**Searching films that contain strontium for a wanted surface energy**

Which of these 13 films that contain strontium has a surface energy of 0.474 J/m², within 0.030 J/m²? I calculated the surface energy one candidate at a time with SevenNet-0 in SevenNet 0.13.0. Here is the mean nearest-neighbour distance for each candidate, taken from earlier calculations.

| candidate | crystal structure | film | mean nearest-neighbour distance (Å) |
|---|---|---|---|
| SrCaCdPt2(010) | Imm2 | 5.8 Å | 2.7552 |
| NaSrP(10-10) | P-62m | 6.7 Å | 2.8909 |
| SrTiO3(100) | I4/mcm | 5.6 Å | 1.9754 |
| SrBi3(111) | Cu3Au type | 8.6 Å | 3.4141 |
| Sr2ZrTiO6(100) | I4/m | 11.4 Å | 2.0676 |
| Sr2HfSnO6(100) | I4/m | 8.5 Å | 2.1283 |
| Sr2HfTiO6(100) | I4/m | 8.4 Å | 2.0597 |
| SrCd(110) | CsCl type | 8.4 Å | 3.4440 |
| SrCu2Sb2(110) | P4/nmm | 4.5 Å | 2.6694 |
| SrCu2O3(100) | Cmmm | 7.8 Å | 2.0054 |
| SrAg2Si2(100) | I4/mmm | 8.8 Å | 2.6305 |
| Sr2VO4(001) | I4/mmm | 12.8 Å | 2.1291 |
| SrNb2PbO6(100) | I-42m | 8.6 Å | 2.1012 |

Past results on films that contain strontium point one way. A larger mean nearest-neighbour distance usually comes with a lower surface energy, and that helps decide what to try.

I started with SrNb2PbO6(100), which gives a surface energy of 0.706 J/m².

The result is above the target, so the next candidate should have a larger mean nearest-neighbour distance. SrAg2Si2(100) has 2.6305 Å and comes out at 0.704 J/m².

That's too high, so next is a crystal with a larger mean nearest-neighbour distance: NaSrP(10-10), at 2.8909 Å. It gives 0.577 J/m².

Too high. Going to a larger mean nearest-neighbour distance, I picked SrBi3(111) (3.4141 Å), which gives 0.226 J/m².

Nothing found after four runs. The goal was 0.474 J/m², and the results point to a mean nearest-neighbour distance somewhere between 2.8909 Å and 3.4141 Å. No candidate left to try sits in that range. The nearest value came from NaSrP(10-10), with 0.577 J/m².